Among 13 crystals that contain mercury, one with an effective electron mass of 0.421 mₑ within 0.020 mₑ is sought. r2SCAN calculations in GPAW, one candidate at a time. Prior structure relaxation: PBEsol. Earlier calculations give the minimum direct gap of each candidate:

```json
[
  {"candidate": "Rb4HgP2 (R-3m)", "minimum direct gap (eV)": 1.3},
  {"candidate": "NaLiHgTe2 (P-4m2)", "minimum direct gap (eV)": 0.8},
  {"candidate": "HgF2 (fluorite)", "minimum direct gap (eV)": 1.7},
  {"candidate": "Cs2HgTe2 (Pbam)", "minimum direct gap (eV)": 2.2},
  {"candidate": "Li2HgSiTeSe3 (Cm)", "minimum direct gap (eV)": 1.5},
  {"candidate": "Ga2HgTe4 (I-4)", "minimum direct gap (eV)": 1.2},
  {"candidate": "Cs2HgS2 (Pbam)", "minimum direct gap (eV)": 2.7},
  {"candidate": "Ga2HgS4 (I-4)", "minimum direct gap (eV)": 2.2},
  {"candidate": "HgCdTe2 (P3m1)", "minimum direct gap (eV)": 0.3},
  {"candidate": "Na2HgSiTeSe3 (Cm)", "minimum direct gap (eV)": 1.4},
  {"candidate": "Cs2HgSe2 (Pbam)", "minimum direct gap (eV)": 2.3},
  {"candidate": "Zn2CdHgSe4 (P3m1)", "minimum direct gap (eV)": 0.7},
  {"candidate": "Al2HgTe4 (I-4)", "minimum direct gap (eV)": 1.7}
]
```

In earlier results for crystals that contain mercury, minimum direct gaps and effective electron masses mostly rise together: a larger minimum direct gap usually means a larger effective electron mass. This guides the choice.

The first candidate, Cs2HgS2, gives 0.637 mₑ. The value is above the target, so the next candidate has a smaller minimum direct gap. This is HgF2 (1.7 eV), which gives 0.319 mₑ. Below the target, so a larger minimum direct gap is tried next. Cs2HgTe2, at 2.2 eV, gives 0.427 mₑ. Close enough to 0.421 mₑ, so this is the crystal sought.